Goal: find, among 13 crystals that contain hafnium, a crystal with a formation energy of 0.52 eV/atom, within 0.10 eV/atom. We run PBE in VASP 6.6.1 on one candidate at a time. Let's start from what we have: the mean nearest-neighbour distance of every candidate, known from earlier calculations.

| candidate | mean nearest-neighbour distance (Å) |
|---|---|
| ZrHfTi2Si2Ge2 (Pm) | 2.59 |
| HfTi2TaN4 (P3m1) | 2.17 |
| Y2ZrHf2Ti3 (Fmm2) | 2.99 |
| HfSnS4 (Imma) | 2.57 |
| NaLaHf2O6 (Amm2) | 2.14 |
| Zr2HfSiO8 (I-4) | 1.89 |
| HfTiSi (half-Heusler) | 2.71 |
| Hf3TiCN3 (P4mm) | 2.19 |
| HfNb2WSi4 (Pm) | 2.55 |
| Hf2TaNb2N5 (Imm2) | 2.21 |
| HfGa (WC type) | 2.93 |
| Zr2HfCrN4 (R3m) | 2.21 |
| Hf3Bi2S3 (P-62m) | 2.65 |

Looking at earlier results for crystals that contain hafnium, we see that a larger mean nearest-neighbour distance usually comes with a higher formation energy. That tells us where to look.

We start with Zr2HfCrN4, and its formation energy comes out at -1.42 eV/atom. Since the result is below the target, we pick HfTiSi with its larger mean nearest-neighbour distance of 2.71 Å. That gives 0.52 eV/atom. That matches the target of 0.52 eV/atom within the tolerance, so this crystal is the one we wanted.